Calculations with PBE, performed in CP2K 2026.2, are used to locate the pressure at which TiSi2 (Fddd) has a density of 4.20 g/cm³, within 0.01 g/cm³. Calculations are available only at the following settings: 0, 1.5, 3 and 4.5 GPa.

An initial run is made at 0 GPa, and it gives 4.08 g/cm³. It is well established that pressure raises the density. As the current result was too low, the setting 1.5 GPa was the sensible next choice, and it returned 4.12 g/cm³. A straight line through the previous two results meets the target at approximately 4.5 GPa. Running at the nearest available setting, 4.5 GPa, gives 4.20 g/cm³. That is close enough to the target of 4.20 g/cm³, so the search stops after three runs.

All runs mentioned in the preceding account appear in the table below, listed in the order in which they were performed.

| pressure (GPa) | density (g/cm³) |
|---|---|
| 0 | 4.08 |
| 1.5 | 4.12 |
| 4.5 | 4.20 |